Dependence of the density of CoCu (WC type) on biaxial strain in the (10-10) plane

At which biaxial strain in the (10-10) plane does CoCu (WC type) attain a density of 9.520 g/cm³, within 0.010 g/cm³? The question was addressed by a series of LDA calculations in VASP 6.6.1. No settings other than 0, +0.75, +1.5 and +2.25 % are accessible in the calculations.

Starting at 0 % gave 9.688 g/cm³. Because stretching a crystal usually lowers its density, a result that is too high indicates on which side the next setting lies. +1.5 % was therefore run, giving 9.526 g/cm³. With this result inside the tolerance, the search was concluded after two runs.